### Adjustment of the minimum direct gap of BiI (C2/m) by biaxial strain in the (100) plane

At which biaxial strain in the (100) plane does the minimum direct gap of BiI (C2/m) come to 0.51 eV, to within 0.01 eV? Calculations with optB88-vdW in SIESTA 5.4.2 are used to answer this. Calculations are available only at the following settings: -0.5, 0, +0.5 and +1 %.

At 0 %, the initial calculation yields 0.58 eV.

The value is too high, and one run alone does not indicate how the setting should change. A second calculation at +1 % yields 0.46 eV.

From the last two runs, a linear estimate puts the target at about +0.58 %. Of the settings available, +0.5 % lies closest, and there the result is 0.52 eV.

This meets the target: at +0.5 % the value is 0.52 eV, after three runs in total.

For reference, all runs are summarised below in chronological order.

\begin{tabular}{lr}
\hline
strain (\%) & minimum direct gap (eV) \\
\hline
0 & 0.58 \\
1 & 0.46 \\
0.5 & 0.52 \\
\hline
\end{tabular}